## Finding the biaxial strain in the (001) plane that gives MgGa2O4 (spinel) the wanted minimum direct gap

The aim here is to find the biaxial strain in the (001) plane at which MgGa2O4 (spinel) has a minimum direct gap of 6.014 eV, within 0.030 eV. The calculations use GLLB-SC in GPAW. The structures used here come from an earlier relaxation with LDA. We only have calculations at 0, +1.5, +3 and +4.5 %, so those are the settings to choose from.

The search begins at +4.5 %, with a result of 5.861 eV. At the end of the range, the first run gave a value that is too low. That leaves settings on one side only. Next is +1.5 %, which gives 6.216 eV.

The last two points, joined by a straight line, hit the target at about +3.2 %. At +3 %, the nearest setting on offer, the result is 6.031 eV. This lands within the tolerance around the target of 6.014 eV, so no further runs are needed.